Our aim is a lattice parameter a of 5.7810 Å for Zn4TeSe2S (P-42m), within 0.0200 Å, by choosing the share of Zn replaced by Cd. We find the right setting through PBEsol calculations done with VASP 6.6.1. The settings open to us are limited to 0, 25, 50, 75 and 100 %, so only these can be considered.

A first run at 50 % gives a value of 5.9134 Å. This is too high, and a single run does not tell us which way to go, so we make a second run at 75 %. It gives 6.0106 Å. If we draw a straight line through the last two results, it meets the target near 16 %. We therefore run at 25 %, the closest available setting, and obtain 5.7878 Å. The result is within the tolerance of the target value, so no further runs are needed. In total the search took three runs.